GaInP2 (P3m1): the biaxial strain in the (0001) plane that gives a chosen volume per atom

This search looks for the biaxial strain in the (0001) plane that gives GaInP2 (P3m1) a volume per atom of 22.46 Å³, within 0.05 Å³. All runs use PBEsol in ABINIT. The choice is limited to -1.5, -0.75, 0, +0.75 and +1.5 %. Runs at other settings are not possible.

The first run is at 0 %. It gives 22.73 Å³. The result is too high. From physics, stretching a crystal usually gives it more volume. That points to -1.5 % as the next setting. -1.5 % gives 22.21 Å³. A straight line through the last two runs reaches the target at about -0.78 %. The nearest available setting is -0.75 %. It gives 22.47 Å³. This lies within the tolerance. The search ends.